Which of 11 films that contain gallium has a work function of 4.835 eV, to within 0.040 eV, is determined by calculating one candidate after another with PBE in GPAW 26.7.0. Earlier calculations provide the mean nearest-neighbour distance of every candidate, as summarised in the table below.

\begin{tabular}{lrrr}
\hline
candidate & crystal structure & film & mean nearest-neighbour distance (Å) \\
\hline
LiYGa4(11-20) & P-6m2 & 6.5 Å & 2.7517 \\
Ga3Ni2(0001) & P-3m1 & 14.8 Å & 2.4554 \\
AlGaCo2(110) & P4/mmm & 8.1 Å & 2.4501 \\
MnGa(110) & P4/mmm & 5.8 Å & 2.6570 \\
Li3GaIn(11-20) & R3m & 11.5 Å & 2.7496 \\
Mn2GaHg(101) & – & 9 Å, Hg at the surface & 2.6410 \\
Ga2SnPb(100) & – & 11 Å, Pb at the surface & 3.0508 \\
YGa2Pt2(100) & I4/mmm & 6.2 Å & 2.6243 \\
GaSe(10-10) & NiAs type & 13.0 Å & 2.7181 \\
CeAl2Ga2(100) & I4/mmm & 4.2 Å & 2.7361 \\
BaGaCu2(11-20) & R-3m & 8.7 Å & 2.6723 \\
\hline
\end{tabular}

Candidates were chosen with reference to earlier results for films that contain gallium, which show that a larger mean nearest-neighbour distance mostly goes with a smaller work function. The first candidate is BaGaCu2(11-20), for which a work function of 3.044 eV is obtained. A crystal with a smaller mean nearest-neighbour distance is required because the result lies below the target. AlGaCo2(110), with a mean nearest-neighbour distance of 2.4501 Å, is calculated next and gives 4.849 eV. As this value lies within the tolerance of the target, the search among the crystals was concluded with this candidate.